This section records a search among 10 crystals of space group Cm for one with a maximum zone-centre phonon frequency without LO shift of 278.12 cm⁻¹, with a tolerance of 4.00 cm⁻¹. Candidates are calculated one after another with PBEsol using VASP.

Earlier calculations provide the mean nearest-neighbour distance of every candidate, as listed in the following table.

| candidate | mean nearest-neighbour distance (Å) |
|---|---|
| AlIn2BiAs2 | 2.5778 |
| RbPTeH2O3 | 1.5830 |
| AlGa4InAs6 | 2.4621 |
| CaMg2CdS4 | 2.4825 |
| Mg6Te5Se | 2.7166 |
| Al2InSb2As | 2.5700 |
| Ga2SbAs2P | 2.4143 |
| AlIn2SbAs2 | 2.5614 |
| AlGaInP3 | 2.3850 |
| Na2MgSnSe3S | 2.5477 |

Among crystals of space group Cm, a larger mean nearest-neighbour distance has mostly gone with a lower maximum zone-centre phonon frequency without LO shift in earlier results, and the choice of candidates is guided by this.

The first calculation, for CaMg2CdS4, yields 335.50 cm⁻¹.

This is too high, so the next candidate has a larger mean nearest-neighbour distance: Na2MgSnSe3S, with 2.5477 Å. It gives 323.08 cm⁻¹.

Since the result exceeds the target, Al2InSb2As is chosen next for its larger mean nearest-neighbour distance of 2.5700 Å. Its value is 336.81 cm⁻¹.

The value for Al2InSb2As departs from the target, contrary to expectation from its mean nearest-neighbour distance. Other factors play a part, and the search proceeds. Since the result exceeds the target, AlIn2BiAs2 is chosen next for its larger mean nearest-neighbour distance of 2.5778 Å. Its value is 335.65 cm⁻¹.

Too high, so the search moves to a larger mean nearest-neighbour distance. Mg6Te5Se, at 2.7166 Å, yields 279.21 cm⁻¹.

Being within the tolerance, this crystal satisfies the search, and no further candidates are examined.